For AlCdSbTe (R3m), I searched for the share of Al replaced by Ga that gives a lattice parameter b of 4.4382 Å within 0.0010 Å, using PBEsol in the unnamed plane-wave code. There are no runs outside 0, 33.3, 66.7 and 100 %, so intermediate settings cannot be checked.

Starting at 33.3 % gives 4.4310 Å. Below the target, and one run cannot tell which way to move. At 100 %: 4.4195 Å. That step went the wrong way, so next is 0 %, on the other side: 4.4385 Å. The target was 4.4382 Å, and this result is within the tolerance, which ends the search. For exactly 4.4382 Å, interpolation between the runs gives about 1.3 %.

Below is the complete record of runs, in chronological order.

```
share replaced (%),b (Å)
33.3,4.4310
100,4.4195
0,4.4385
```